## Which of the crystals of space group P-43m has the wanted Debye temperature?

We looked for a crystal among 10 crystals of space group P-43m whose Debye temperature is 225.7 K, with a tolerance of 10.0 K. Each candidate was calculated in turn with MACE-MPA-0+D3(BJ) in MACE 0.3.16.

Earlier calculations give us the volume per atom of each candidate, listed in the following table.

| candidate | volume per atom (Å³) |
|---|---|
| In4SbP3 | 28.0 |
| Al4As3P | 22.1 |
| NaCaIn3P4 | 26.2 |
| Al4Sb3As | 27.2 |
| NbAu3Se4 | 25.9 |
| Ti4Co4SbAs3 | 15.1 |
| Ti4Ni4Si3Ge | 14.1 |
| La4Pt4Bi3Sb | 26.6 |
| GaB3N4 | 7.1 |
| In4As3P | 28.0 |

Earlier results for crystals of space group P-43m show that those with a larger volume per atom mostly have a lower Debye temperature. We used this to guide which candidate to try.

1. We started with La4Pt4Bi3Sb, which gives 197.3 K.
2. This is lower than we want, so we went to NaCaIn3P4, whose volume per atom of 26.2 Å³ is smaller. We get 230.5 K.

This matches 225.7 K within the tolerance, so the search is over.